### Finding the pressure at which Cs2SnCl6 (Fm-3m) has a given minimum direct gap

We want the minimum direct gap of Cs2SnCl6 (Fm-3m) to be 2.193 eV, within 0.030 eV. The question is which pressure gives this. Calculations with LDA in CP2K answer it. All structures were first relaxed. This was done with PBEsol. Calculations are available only at 0, 1.5, 3, 4.5 and 6 GPa.

The first setting is 0 GPa. The value there is 2.388 eV. Step 2. The value from the first run is too high. That run used an end setting, so all remaining settings lie on one side of it. We take 3 GPa next. The result is 2.037 eV. The last two runs define a straight line. On it, the target lies at roughly 1.7 GPa. The closest setting we can use is 1.5 GPa, which gives 2.175 eV. This meets the target of 2.193 eV within the tolerance. The search took three runs.